Aim: among 11 crystals that contain iodine, find one with a Grüneisen parameter of 1.618 (tolerance 0.060). Each candidate is calculated in turn with PBEsol, using VASP.

The candidates and their formation energies, known from earlier runs:

| candidate | structure | formation energy (eV/atom) |
|---|---|---|
| Ag2HgI4 | P-42m | -0.42 |
| CuI | wurtzite | -0.29 |
| LiI | wurtzite | -1.37 |
| Na4IBr3 | Pm-3m | -1.59 |
| Cu4IBr3 | P-43m | -0.32 |
| Cs2RbI3 | P-3m1 | -1.67 |
| Rb4I3Br | Pm-3m | -1.68 |
| Ca6As2PI3 | C2/m | -1.50 |
| RbI | CsCl type | -1.62 |
| Rb4IBr3 | Pm-3m | -1.79 |
| K3IO | Pm-3m | -1.34 |

Guide for the search: among crystals that contain iodine, the formation energy and the Grüneisen parameter have mostly moved in opposite directions in earlier results, a higher formation energy going with a smaller Grüneisen parameter.

1. For Ca6As2PI3, taken first, the calculated Grüneisen parameter is 1.496.
2. Going to a lower formation energy because the value is too low: RbI, formation energy -1.62 eV/atom, result 2.238.
3. From a linear estimate the target should lie at a formation energy of about -1.52 eV/atom. The nearest candidate still untried is Na4IBr3, at -1.59 eV/atom, which gives 1.760.

Search finished after three runs with no match. On the present results and the search rule, the formation energy wanted lies between -1.59 eV/atom and -1.50 eV/atom. The untried candidates all fall outside that range. Of those calculated, Ca6As2PI3 came closest, at 1.496.